We used VASP 6.6.1 with PBE to work out which strain along [11-20] under uniaxial stress gave ScGaO3 (R3c) a mean nearest-neighbour distance of 1.9805 Å, allowing 0.0003 Å either way. Only the settings -1.6, -0.8, 0, +0.8 and +1.6 % are admissible for the calculations.

We started at 0 % and got 1.9798 Å.

Since stretching a crystal usually moves its atoms apart, and our value was too low, we went to +0.8 % next. It came out at 1.9805 Å. That was within the tolerance, so we stopped there.